**Biaxial strain in the (0001) plane as a control on the band gap of GeSnO4 (P-3m1)**

The aim here is to find the biaxial strain in the (0001) plane at which GeSnO4 (P-3m1) attains a band gap of 2.62 eV, to within 0.05 eV. The band gap is computed with LDA in the unnamed code. It should be kept in mind that the calculations were restricted to -2, -1, 0, +1 and +2 %.

Starting at 0 %, the result is 2.11 eV. Being below the target, this result calls for a second run to fix the direction. At -2 %, the value is 2.61 eV. This meets the target of 2.62 eV within the tolerance, which concludes the search after two runs.